Finding the biaxial strain in the (0001) plane that gives La2TiPbO6 (R-3) a wanted minimum direct gap

The question here concerns La2TiPbO6 (R-3): what biaxial strain in the (0001) plane brings its minimum direct gap to 2.21 eV, give or take 0.01 eV? Calculations with PBE, carried out in VASP 6.6.1, provide the answer. The settings available for the runs are limited to 0, +1.2, +2.4 and +3.6 %.

At +3.6 %, the initial run gives a value of 2.12 eV. The first run already used a setting at one end of the available range, and its value came out too low. Only settings on one side of it are therefore left to try, so the search moves on to +2.4 %, which gives 2.17 eV. Drawing a straight line through the two latest results, we expect the target near +1.4 %. We therefore run at +1.2 %, the closest setting available, and obtain 2.21 eV. This meets the target of 2.21 eV within the tolerance, and so the search is finished.

The following table brings together all of these runs and keeps them in the order in which they were made.

| strain (%) | minimum direct gap (eV) |
|---|---|
| 3.6 | 2.12 |
| 2.4 | 2.17 |
| 1.2 | 2.21 |